Using PET-OMat-S+D3(BJ) in UPET, we determine the biaxial strain in the (0001) plane at which Mo2TeSeS2 (P3m1) attains a strain normal to the plane of -0.609 %, to within 0.100 %. We compute this quantity only at -2.4, -1.2, +1.2 and +2.4 %.

The first run, at -2.4 %, gives 1.288 %.

So far the value is too high. The known trend that a crystal that is stretched in a plane usually gets thinner across it points toward +1.2 %, and the run there produces -0.667 %.

This run satisfies the tolerance and completes the search.